**Finding the pressure that gives Co7Pd6Pt (P4/mmm) its target density**

The question for Co7Pd6Pt (P4/mmm) is at which pressure its density reaches 12.19 g/cm³, within 0.04 g/cm³. We are answering it with PBEsol calculations in VASP. The available settings are 0, 4, 8, 12 and 16 GPa, and nothing in between can be run.

Starting from 8 GPa, we get 12.03 g/cm³.

So far the result is too low. Since pressure raises the density, we moved to 16 GPa next, and that gave 12.39 g/cm³.

From the last two points, a straight line hits the target at roughly 11.6 GPa. The closest setting on offer is 12 GPa, with a result of 12.22 g/cm³.

That result falls inside the tolerance, which completes the search.